For BiSbTe3 (single layer), we searched for the biaxial strain in its plane yielding an ionisation energy of 5.168 eV within 0.010 eV, with each run calculated at the HSE06@PBE level in GPAW. Structural relaxation preceded these calculations and was done with PBEsol. Runs can be carried out only at -0.75, 0, +0.75 and +1.5 %, with no intermediate settings.

Starting at 0 %, we obtain 5.266 eV.

As the value exceeds the target and one run alone gives no indication of direction, we tried +1.5 % next and obtained 5.405 eV.

The linear estimate based on the last two runs is about -1.06 %, and the closest setting that can be used, -0.75 %, gives 5.169 eV.

The value is within the tolerance, which ends the search.